Calculations with PET-OMat-S in UPET are used to find which of 9 crystals that contain oxygen has a density of 8.46 g/cm³. Candidates are taken one by one, and a deviation of up to 0.20 g/cm³ is accepted.

The mean atomic mass of every candidate is known beforehand:

| candidate | mean atomic mass (u) |
|---|---|
| MgCr2O4 (spinel) | 27 |
| Ca4As2O (I4/mmm) | 47 |
| SrFeRu2O6 (Fm-3m) | 44 |
| CdO (P4_2/mmc) | 64 |
| TiSi2O6 (C2) | 22 |
| NbVO5 (Cc) | 32 |
| Hf3TiO8 (C222) | 59 |
| Ho2SeO2 (P-3m1) | 88 |
| BaMoO4 (I4_1/a) | 50 |

The search relies on a trend seen in earlier results for crystals that contain oxygen. Those with a higher mean atomic mass mostly have a higher density.

SrFeRu2O6 is calculated first. The result is 6.07 g/cm³. That is too low, so the next candidate has a higher mean atomic mass: CdO, with 64 u. It gives 6.35 g/cm³. Too low. The search moves to a higher mean atomic mass and takes Ho2SeO2 (88 u). Its result is 8.49 g/cm³. This is the crystal the search was aiming for.